Search over biaxial strain in the (0001) plane for a target density in WS2 (P6_3/mmc)

This record follows a search for the biaxial strain in the (0001) plane that brings the density of WS2 (P6_3/mmc) to 7.466 g/cm³, within 0.030 g/cm³. All runs used GFN1-xTB in tblite 0.8.0. Calculations are available only at the following settings: 0, +1.5, +3 and +4.5 %.

We start at 0 %, which gives 8.037 g/cm³.
Given that the value is too high and that stretching a crystal usually lowers its density, the appropriate next setting is +3 %. It yields 7.661 g/cm³.
A straight line through the two latest points meets the target at roughly +4.6 %, so the next run is at the nearest available setting, +4.5 %. It yields 7.483 g/cm³.
That is close enough to the target of 7.466 g/cm³, and the search ends after three runs.